Using PET-OMat-S in UPET, we look for the biaxial strain in the (001) plane at which AlGaO3 (Cm) has a density of 4.763 g/cm³, give or take 0.010 g/cm³. The available settings are -1.5, -0.75, 0, +0.75 and +1.5 %. Calculations at any other setting cannot be requested.

We start at 0 % and obtain 4.662 g/cm³. So far the result is too low, and stretching a crystal usually lowers its density. The search therefore moves to -1.5 %, on the side that corrects this, and obtains 4.764 g/cm³. With that, the target is reached within the tolerance and the workflow stops. If one interpolates between the runs, 4.763 g/cm³ itself falls at about -1.485 %.